We look for a volume per atom of 11.8 Å³, to within 0.2 Å³, among 9 crystals of space group F-43m, calculating the candidates one by one with WC in GPAW 26.7.0.

For every candidate we already know the mean atomic mass, given in the following table.

\begin{tabular}{lr}
\hline
candidate & mean atomic mass (u) \\
\hline
Si5CN8 & 19 \\
TiCu4Ru & 67 \\
ZnGa4CdO8 & 42 \\
ZnAl4CdO8 & 30 \\
TiSi5N8 & 21 \\
TiCu4Pt & 83 \\
ZrSi5N8 & 25 \\
HfAlIrRu & 125 \\
NiCu2Sn & 76 \\
\hline
\end{tabular}

Within crystals of space group F-43m, earlier results show the mean atomic masses and volumes per atom mostly rising together, with a higher mean atomic mass usually meaning a larger volume per atom. This is what guides our choice.

Starting with NiCu2Sn, we get 13.4 Å³.

To bring the result down, we choose ZnGa4CdO8, whose mean atomic mass is lower at 42 u. The calculation gives 11.1 Å³.

To bring the result up, we choose TiCu4Ru, whose mean atomic mass is higher at 67 u. The calculation gives 12.5 Å³.

The results so far and the rule that guided the search indicate that the crystal we are after should have a mean atomic mass between 42 u and 67 u. None of the untried candidates falls in that range, so the search ends here without a match. The closest result was that of TiCu4Ru, at 12.5 Å³.